The biaxial strain in the (100) plane at which the density of MgWO4 (P2/c) comes to 6.910 g/cm³, within 0.009 g/cm³, is sought. Calculations were performed with r2SCAN in VASP. No settings other than -0.8, 0, +0.8 and +1.6 % were considered in the calculations.

At +1.6 %, the first run yields 6.793 g/cm³. The next run used 0 %, which gave 6.914 g/cm³. This setting was chosen on the side indicated by physics, since stretching a crystal usually lowers its density and the preceding value was too low.

This value lies within the tolerance, so the search was concluded after two runs. By interpolation between the runs, a value of exactly 6.910 g/cm³ corresponds to about +0.053 %.